The study searches 14 crystals of the WC type for one with a density of states near the Fermi level of 0.30 states/eV per atom, within 0.04 states/eV per atom. We compute the density of states near the Fermi level for one candidate after another, using RPBE in SIESTA.

The following table collects the mean nearest-neighbour distance of the candidates, taken from earlier calculations.

| candidate | mean nearest-neighbour distance (Å) |
|---|---|
| CoAg | 2.755 |
| AgRu | 2.779 |
| AlCu | 2.628 |
| TaN | 2.247 |
| MoP | 2.473 |
| WP | 2.481 |
| NbN | 2.248 |
| SiC | 2.111 |
| HfN | 2.321 |
| TaP | 2.552 |
| InAg | 3.063 |
| WC | 2.216 |
| MoC | 2.205 |
| AgIr | 2.772 |

Among crystals of the WC type, a larger mean nearest-neighbour distance mostly goes with a higher density of states near the Fermi level, according to earlier results. The search uses this to pick the next candidate.

1. The first candidate is MoP, and its density of states near the Fermi level comes out as 0.41 states/eV per atom.
2. Too high. The next candidate, HfN, has a smaller mean nearest-neighbour distance (2.321 Å) and yields 0.81 states/eV per atom.
3. HfN breaks the rule of thumb, since its result moves away from the target. Other factors besides the mean nearest-neighbour distance matter, so the search continues. Since the value lies above the target, we choose a smaller mean nearest-neighbour distance and calculate SiC (2.111 Å), which gives 0.29 states/eV per atom.

The search therefore ends with this crystal after three runs.